Calculations with SevenNet-l3i5 in SevenNet were run one candidate at a time to find which of 12 crystals of space group I4mm gives a shear modulus of 155 GPa within 6 GPa. The table below records the mean nearest-neighbour distance of each candidate, as obtained in earlier calculations.

```
candidate,mean nearest-neighbour distance (Å)
CeNi2SiGe,2.488
BaFe2AsP,2.463
TaNb3In2Ge4Sb2,2.757
Zr4Ti4Ag3Au,2.874
BaSr3Cl4F4,2.740
BaSrIrO4,2.199
TaNbVC3,2.144
TaNbCrC3,2.124
SnPbTeO2,2.425
ZrHfNbN3,2.222
HfTaNbC3,2.245
Zr4Ti4ZnAg3,2.875
```

Among crystals of space group I4mm, earlier data showed mean nearest-neighbour distance and shear modulus mostly moving in opposite directions: a larger mean nearest-neighbour distance usually meant a lower shear modulus. Candidates were picked accordingly.

Run one was done for SnPbTeO2 and gave 16 GPa. To bring the value up, a smaller mean nearest-neighbour distance was needed. TaNbCrC3, at 2.124 Å, was calculated and returned 151 GPa. The result met the target of 155 GPa within the tolerance, so this was the crystal being sought.